The search concerns CdO (wurtzite): which thickness of a film with (10-10) faces gives an ionisation energy of 5.444 eV, within 0.006 eV? It is carried out with PBE in SIESTA. The crystal structures had been relaxed with a different method, LDA, before these calculations. Calculations are possible at 6.2, 9.3, 12.4 and 15.5 Å and at no other setting.

First, 6.2 Å is tried, giving 5.838 eV. The result from the first run, made at one end of the settings, is too high. The search is thus confined to one side, and 12.4 Å follows. The value obtained is 5.457 eV.

Progress was made in the right direction, but more is needed. A run at 15.5 Å gives 5.442 eV. The target of 5.444 eV is met within the tolerance. The search is complete after three runs.

For reference, the runs are tabulated below in the order in which they were made.

| thickness (Å) | ionisation energy (eV) |
|---|---|
| 6.2 | 5.838 |
| 12.4 | 5.457 |
| 15.5 | 5.442 |